This workflow looks for the strain along [001] under uniaxial stress that brings the minimum direct gap of MgSiP2 (I-42d) to 1.20 eV, allowing a deviation of 0.01 eV, and answers the question with PBEsol calculations in VASP 6.6.1. No runs can be made between the listed settings, which are -1.6, -0.8, 0, +0.8 and +1.6 %.

The first run, at 0 %, gives 1.15 eV. As the result is too low and the direction of change is not yet known, the workflow tries +1.6 % next and obtains 1.24 eV. A linear estimate based on the last two runs gives about +0.89 %, and the run at the nearest available setting, +0.8 %, results in 1.19 eV. With this, the target of 1.20 eV is met within the tolerance, and no further runs are needed.

All of these runs are collected in the following table, in the sequence in which they were carried out.

| strain (%) | minimum direct gap (eV) |
|---|---|
| 0 | 1.15 |
| 1.6 | 1.24 |
| 0.8 | 1.19 |